**Protocol: finding a chosen transverse speed of sound within a set of crystals of space group P-4m2**

The task is to find, among 12 crystals of space group P-4m2, one with a transverse speed of sound of 3.6 km/s ± 0.1 km/s. Candidates are calculated one after another with MACE-MPA-0 in MACE 0.3.16.

Known values of the mean atomic mass for the candidates are as follows.

| candidate | mean atomic mass (u) |
|---|---|
| V2CoNiSi2 | 46 |
| Nb2Co8CuMo | 68 |
| Si2GeSn | 62 |
| SiGe3 | 61 |
| AlInP2 | 51 |
| Ga2SbP | 73 |
| Pt2NCl | 110 |
| Al2Ga2Sb3As | 79 |
| SiC3 | 16 |
| In3AgP2Se2 | 84 |
| CdHgTeS | 118 |
| Ti2MnAl2FePd2 | 59 |

A guide for the search comes from earlier results for crystals of space group P-4m2. Within this group, a higher mean atomic mass mostly goes with a lower transverse speed of sound.

1. Starting with SiGe3, the calculated transverse speed of sound is 3.1 km/s.
2. The value is too low. We move to a lower mean atomic mass and take AlInP2 (51 u), which gives 3.3 km/s.
3. Joining the last two results by a straight line gives a mean atomic mass of roughly 36 u for the target. The nearest candidate left is V2CoNiSi2 (46 u), and it gives 3.6 km/s.

With this the search is complete. This crystal meets the target of 3.6 km/s within the tolerance.